Among 8 crystals of space group Cm I want to find one with a band gap of 1.616 eV, within 0.070 eV. The band gap is computed with LDA in CP2K for one candidate after another. Before these calculations, the structures had been relaxed with another method, namely PBE. What I have to start with is the mean atomic mass of each candidate, listed below.

| candidate | mean atomic mass (u) |
|---|---|
| Na2MnSnTe4 | 91.3 |
| AlGaIn2O6 | 42.2 |
| Al6SbAs4P | 51.2 |
| MgZn2GeO4 | 36.5 |
| Al3GaO6 | 24.7 |
| BiSb3Te4Se2 | 124.3 |
| Si3Ge3Sn2C2 | 56.4 |
| In2Te2S | 103.4 |

Earlier results for crystals of space group Cm show that those with a higher mean atomic mass mostly have a smaller band gap. I use this to guide my choice.

For In2Te2S, the first candidate, I find 0.000 eV.

That is too low, so I turn to a crystal with a lower mean atomic mass: Si3Ge3Sn2C2, at 56.4 u. It gives 0.000 eV.

The value falls short, so I look for a lower mean atomic mass and pick MgZn2GeO4, at 36.5 u. Its result is 1.719 eV.

From a linear estimate based on the last two results, the target should lie near a mean atomic mass of 37.7 u. The closest remaining candidate is AlGaIn2O6 (42.2 u). It gives 1.254 eV.

I was aiming for 1.616 eV. By the guiding rule and what I have computed, the mean atomic mass of the crystal I am after should lie between 36.5 u and 42.2 u. None of the remaining candidates sits in that interval, so I end the search. The closest was MgZn2GeO4, at 1.719 eV.